## Finding a crystal with a target band gap among crystals of space group I-4m2

To find a band gap of 2.24 eV, within 0.07 eV, among 8 crystals of space group I-4m2, I ran evGW0@r2SCAN calculations in VASP 6.6.1 for one candidate after another. Before these calculations, the structures were relaxed with a different method, r2SCAN. The mean atomic mass is already known for all candidates:

\begin{tabular}{lr}
\hline
candidate & mean atomic mass (u) \\
\hline
In3AsP2 & 80 \\
AlGa2Sb3 & 89 \\
In3As2P & 88 \\
Al3As2P & 44 \\
AlGa2As3 & 65 \\
In3SbP2 & 88 \\
Ga3As2P & 65 \\
AlGa2P3 & 43 \\
\hline
\end{tabular}

For crystals of space group I-4m2, previous results indicate that the mean atomic mass and the band gap tend to move in opposite directions: where the mean atomic mass is higher, the band gap is mostly smaller. This informs the order of candidates. The first candidate is Ga3As2P, with a calculated band gap of 2.01 eV. That is too low, so the next candidate should have a lower mean atomic mass: Al3As2P, at 44 u. It gave 2.24 eV. The result agrees with 2.24 eV, which identifies this crystal as the one sought.